CaF2 (fluorite): which strain along [110] under uniaxial stress gives a transverse strain of −0.262 %, to within 0.050 %? Calculations with PBE+D3(BJ) in GPAW should answer this. Possible settings for the runs: -1.5, -0.75, +0.75 and +1.5 % only.

Began at +1.5 % and got −0.459 %. −0.75 % next, because the value is too low and a crystal that is stretched in one direction usually shrinks across it. Result: 0.236 %. From a linear estimate the target lies at about +0.86 %. The run at +0.75 %, as near as is available, gives −0.231 %. That meets the target of −0.262 % within tolerance. No further runs needed.

Each of the runs above appears in the following table, in chronological order.

| strain (%) | transverse strain (%) |
|---|---|
| 1.5 | −0.459 |
| −0.75 | 0.236 |
| 0.75 | −0.231 |